Among 12 crystals that contain oxygen, the workflow seeks one with a density within 0.200 g/cm³ of 6.826 g/cm³, calculating the density with CHGNet 0.3.0 in the chgnet package for one candidate at a time. Known mean atomic mass for all candidates:

| candidate | structure | mean atomic mass (u) |
|---|---|---|
| Ta2Cd2O7 | Fd-3m | 63.52 |
| ScGaO3 | R32 | 32.54 |
| SiO2 | C222_1 | 20.03 |
| ZrSnO4 | Pmn2_1 | 45.66 |
| ZrO2 | Pca2_1 | 41.07 |
| Cd3WPb3Sb2O14 | P321 | 70.01 |
| LiLaSO | P4/nmm | 48.48 |
| BaCoCO2 | P4/mmm | 48.05 |
| SiO2 | Pccn | 20.03 |
| Li2TiCoO4 | C2/m | 23.08 |
| TaPbNO2 | P4/mmm | 86.83 |
| WMo3O12 | Im-3m | 41.48 |

In earlier results on crystals that contain oxygen, mean atomic masses and densities mostly rise together, a higher mean atomic mass going with a higher density. The search relies on this.

First, ZrSnO4 is calculated. Its density is 5.832 g/cm³. Next, with a higher mean atomic mass: LiLaSO (48.48 u), giving 4.607 g/cm³. Against the rule of thumb, LiLaSO moved the result away from the target. Mean atomic mass alone does not decide, and the search goes on. Since the value is too low, the next candidate is Cd3WPb3Sb2O14, whose mean atomic mass is higher (70.01 u). Result: 6.719 g/cm³. With this crystal the target 6.826 g/cm³ is met, and the search ends after three runs.